Runs with PBE in the unnamed code are used to determine the uniaxial strain along z at which Ga2O3 (corundum) has a band gap of 2.12 eV, within 0.01 eV. The settings open to calculation are limited to 0, +0.75, +1.5, +2.25 and +3 %.

A first run at 0 % yields 2.40 eV. With the first result too high at an end of the range, only one side of the settings was left to try. Setting +0.75 % came next and yielded 2.33 eV. A straight line through the last two runs reaches the target at about +3.00 %. The nearest available setting is +3 %, which gives 2.11 eV. That is close enough to the target of 2.12 eV, and the search stops after three runs.